# Finding the biaxial strain in the (001) plane that gives GaAlN2 (P-4m2) a target mean nearest-neighbour distance

This search asks at which biaxial strain in the (001) plane the mean nearest-neighbour distance of GaAlN2 (P-4m2) reaches 1.9112 Å, within 0.0006 Å. PBEsol calculations in VASP answer it. A run is possible at -1, -0.5, 0, +0.5 and +1 %, and at no setting in between or beyond.

We start at 0 % and obtain 1.9083 Å. The value so far is too low. Since stretching a crystal usually moves its atoms apart, the search moves to +1 %, which gives 1.9140 Å. A linear estimate from the last two runs puts the target near +0.51 %. We run at +0.5 %, the closest setting available, and obtain 1.9112 Å. That matches the target of 1.9112 Å within the tolerance, and the search ends after three runs.